### A search among crystals of space group P3m1 for a chosen Young's modulus

Among 11 crystals of space group P3m1, one was sought whose Young's modulus came to 318 GPa, to within 6 GPa. The candidates were calculated one by one with PET-MAD-S 1.6, using UPET 0.3.1.

Values of the volume per atom, known for each candidate from earlier work, are given in the table below.

\begin{tabular}{lr}
\hline
candidate & volume per atom (Å³) \\
\hline
CaPb2SbP & 31.15 \\
LaAlGaSb3 & 34.53 \\
Zn2HgS3 & 21.60 \\
Al2CuAg & 15.11 \\
InAuPdSn & 21.22 \\
NbSi4C5 & 11.09 \\
AlGaIn4N6 & 13.96 \\
ZrCuN2 & 11.79 \\
Mg3Zn4CdSe8 & 24.81 \\
ZnHgSe2 & 26.13 \\
Ga6SbAs3N2 & 19.66 \\
\hline
\end{tabular}

For crystals of space group P3m1, earlier work had found that the Young's modulus tended to be lower when the volume per atom was larger. This served as a guide in choosing candidates.

A first calculation, for Mg3Zn4CdSe8, gave a Young's modulus of 56 GPa.

This was too low, so a crystal with a smaller volume per atom was taken next: NbSi4C5, whose volume per atom was 11.09 Å³. It gave 320 GPa.

With this, the crystal in question had been found, and the search concluded.